### Finding the shear strain between [001] and [010] at which Al4Ga4P7N (Cm) reaches a target mean nearest-neighbour distance

Here is how I found the shear strain between [001] and [010] at which Al4Ga4P7N (Cm) has a mean nearest-neighbour distance of 2.247 Å, to within 0.001 Å. All runs were done with PET-OMAD-S in UPET 0.3.1. Runs are possible only at 0, +1.2, +2.4 and +3.6 %, so that is the set of settings to choose from.

The first setting was +2.4 %, with a result of 2.243 Å. Since the result was too low and one point alone gives no direction, I added a run at +1.2 %, which came out at 2.247 Å. Since this lies within the tolerance, the search was complete after two runs.